The question addressed here is which biaxial strain in the (100) plane brings the mean nearest-neighbour distance of Bi2SeO5 (Aem2) to 1.925 Å, to within 0.001 Å, and it is answered by a series of r2SCAN+D3(BJ) calculations with VASP. Within the present set of calculations, the setting can take only the values -4.5, -3, -1.5 and 0 %, and values in between are not accessible.

The first run, at 0 %, gives 1.935 Å. As the current result is too high and stretching a crystal usually moves its atoms apart, the search continues on the side this indicates, with -3 %. That run gives 1.926 Å. After two runs, the setting -3 % gives 1.926 Å and so meets the target of 1.925 Å.